Tuning the mean nearest-neighbour distance of Ga3In3WO12 (R3) by biaxial strain in the (0001) plane

Goal: find the biaxial strain in the (0001) plane that brings the mean nearest-neighbour distance of Ga3In3WO12 (R3) to 1.9549 Å, give or take 0.0010 Å. Method: r2SCAN+rVV10, code: VASP. Calculations can be done at -2, -1, 0, +1 and +2 %, and at no other setting.

Our first setting is 0 %. It gives 1.9445 Å. Our last value was too low, and since stretching a crystal usually moves its atoms apart, we know where to look next. The run at +2 % gives 1.9553 Å. The result lies within the tolerance, and we stop the search at this point.